### Finding the strain along [11-20] under uniaxial stress at which Y (hcp) reaches a target uniaxial stress

The question is at which strain along [11-20] under uniaxial stress the uniaxial stress of Y (hcp) reaches -1.0 GPa, within 0.1 GPa. This can be answered with calculations using MEAM in LAMMPS. Runs can be set up at -1.5, -0.75, +0.75 and +1.5 %, but not at any setting other than these.

Starting at -0.75 %, the calculation gives -0.5 GPa. Here it helps to recall that more stretching needs more tensile stress. The value is currently too high, so the next run uses -1.5 % and gives -1.0 GPa. That counts as a match for the target, and the search is finished after two runs.